The goal is a density of 5.96 g/cm³, within 0.30 g/cm³, among 12 crystals of space group P-62m. The candidates are calculated one by one with LAK in VASP.

Each candidate's mean atomic mass is known in advance, as shown in the following table.

```
candidate  mean atomic mass (u)
Zr6FeTe2                  95.38
TaP                      105.96
Si                        28.09
TaC                       96.48
Ta2CN                     96.98
TaN                       97.48
ScTa5                    158.28
Al2Ni                     37.55
HfRhSi                   103.16
Ge                        72.63
ScHf5                    156.23
Al2Pd                     53.46
```

To pick candidates, we rely on what earlier results for crystals of space group P-62m show: those with a higher mean atomic mass mostly also have a higher density.

1. The search begins with Ta2CN, at 13.34 g/cm³.
2. That is too high, so a crystal with a lower mean atomic mass is next: Si, whose mean atomic mass is 28.09 u. It gives 3.44 g/cm³.
3. The linear estimate from the last two results is a mean atomic mass of about 45.63 u, so we take Al2Pd, whose mean atomic mass of 53.46 u is nearest among those left. It gives 5.79 g/cm³.

That matches the target of 5.96 g/cm³ closely enough, and this crystal is the one the search was after.